The question was which of 9 crystals of space group R-3m had a minimum direct gap of 3.7 eV, within 0.1 eV. The minimum direct gap was calculated for one candidate at a time with LAK in VASP. The formation energy of each candidate, known from earlier calculations, was as follows.

```
candidate   formation energy (eV/atom)
K4CdSb2                         -0.542
LiInO2                          -2.030
CsPt2Se3                        -0.829
NaCoO2                          -1.735
HfSnO4                          -2.770
K4CdP2                          -0.487
Sc2Ga2InN5                      -0.844
CaZnO2                          -2.402
K4CdAs2                         -0.543
```

In earlier results for crystals of space group R-3m, those with a higher formation energy tended to have a smaller minimum direct gap. Candidates were chosen with this in mind.

First, CsPt2Se3 was taken, giving a minimum direct gap of 1.3 eV. Since the value fell short of the target, the next candidate was HfSnO4, with a lower formation energy of -2.770 eV/atom. Its result was 3.6 eV. The crystal therefore met the requirement, and the search stopped here.